Using GPAW 26.7.0 with r2SCAN, we look for the share of Tl replaced by In at which the mean nearest-neighbour distance of TlS (I4/mcm) comes to 2.695 Å, to within 0.004 Å. At settings other than 0, 25, 50, 75 and 100 %, no runs can be done.

A first calculation at 75 % returns 2.709 Å.

That is too high, and one run does not show which way to go, so a second run follows at 25 %. It gives 2.769 Å.

Moving away from the target calls for a reversal: 100 % yields 2.694 Å.

This falls within the tolerance, so the search for 2.695 Å ends with three runs.